Target: a maximum atomic spin moment of 0.461 μB (tolerance 0.006 μB) for Al3CoCu3 (R3m), adjusted through the biaxial strain in the (0001) plane. Method: LDA, SIESTA. The structures used in these calculations had previously been relaxed with PBEsol. Calculations are available only at -1.2, 0, +1.2 and +2.4 %.

The search starts at +2.4 %, with a result of 0.478 μB.

A value that is too high at the very end of the range leaves only the settings on one side to be tried, and the search accordingly moved to +1.2 %, where the result was 0.459 μB.

This value lies within the tolerance of the target, and the search stops here.